Using SevenNet-l3i5 in SevenNet, I searched for the biaxial strain in the (0001) plane at which the density of GaBP2 (P3m1) equals 3.72 g/cm³, within a tolerance of 0.01 g/cm³. The calculations can only be carried out at -2, -1, 0, +1 and +2 %, so the answer is limited to these settings.

I began at +1 %, which gave 3.66 g/cm³. It is known that stretching a crystal usually lowers its density. As the value was too low, the next run used -1 %, and the result was 3.78 g/cm³.

On a straight line through the two latest runs, the target falls at about 0.0 %. The run at 0 %, the closest available, gave 3.72 g/cm³. As this is within the tolerance, no further runs were needed. The search took three runs in total.